# Sr2TiO4 (I4/mmm): finding the pressure that gives a chosen change in volume per atom

This section determines the pressure at which Sr2TiO4 (I4/mmm) attains a change in volume per atom of -5.033 %, with a tolerance of 0.200 %. All runs use r2SCAN in VASP. Calculations can be run only at the settings 2, 4, 6 and 8 GPa.

The search starts at 2 GPa, where the value is -1.381 %.

The opening run sat at one end of the range of settings. Its value is too high. This leaves only the settings on one side. The search continues with 4 GPa, which yields -2.659 %.

The last two runs define a straight line. It meets the target at roughly 7.7 GPa, so the next run is at 8 GPa. The value is -4.965 %.

With this result the target is met within the tolerance. In total the search took three runs.